The aim is to identify which of 10 crystals of two elements has a density of 3.2 g/cm³ within 0.4 g/cm³. Candidates are calculated one after another with EAM in LAMMPS. The candidates are listed below together with their mean atomic mass, which is known beforehand.

```json
[
  {"candidate": "Au3W (Fm-3m)", "mean atomic mass (u)": 193.7},
  {"candidate": "Ni2Pd (P6_3/mmc)", "mean atomic mass (u)": 74.6},
  {"candidate": "WMo5 (P2/m)", "mean atomic mass (u)": 110.6},
  {"candidate": "Fe3Au5 (P2/m)", "mean atomic mass (u)": 144.0},
  {"candidate": "AgPt3 (Cu3Au type)", "mean atomic mass (u)": 173.3},
  {"candidate": "FeNi (Imma)", "mean atomic mass (u)": 57.3},
  {"candidate": "AlW3 (Immm)", "mean atomic mass (u)": 144.6},
  {"candidate": "TiAl3 (C2/m)", "mean atomic mass (u)": 32.2},
  {"candidate": "Ta2W3 (Fmmm)", "mean atomic mass (u)": 182.7},
  {"candidate": "Ni3Cu5 (P2/m)", "mean atomic mass (u)": 61.7}
]
```

In earlier results for crystals of two elements, the density is mostly higher when the mean atomic mass is higher. The selection of candidates is based on this.

The calculation of Ni2Pd is carried out first and gives 9.6 g/cm³. The last result exceeds the target. A candidate with a lower mean atomic mass is therefore calculated: FeNi (57.3 u), which yields 9.1 g/cm³. This result is above the target, so a crystal with a lower mean atomic mass is taken next: TiAl3, whose mean atomic mass is 32.2 u. It gives 3.3 g/cm³. This is within the tolerance around the target of 3.2 g/cm³, so this crystal is the one sought. The search is ended after three runs.